Sought: the share of Pb replaced by Sn that gives PbS (rock salt) a mean nearest-neighbour distance of 2.9046 Å, within 0.0050 Å. All runs were made with PBEsol in the unnamed code. No settings other than 0, 25, 50, 75 and 100 % were considered in the calculations.

The first run, at 100 %, gives 2.8682 Å.

A value that was too low was obtained in the first run, which used one of the two extreme settings. The remaining candidates all lay on one side, and 50 % was taken next. The result was 2.9136 Å.

The results at 50 % and 100 % bracket the target. A run at 75 %, in between, gives 2.8909 Å.

No setting met the tolerance. The target 2.9046 Å lies between the results for the neighbouring settings 50 % and 75 %, but neither result falls within the tolerance. The closest result, 2.9136 Å, was obtained with 50 %. A linear interpolation between the two results reaches the target at about 60 %.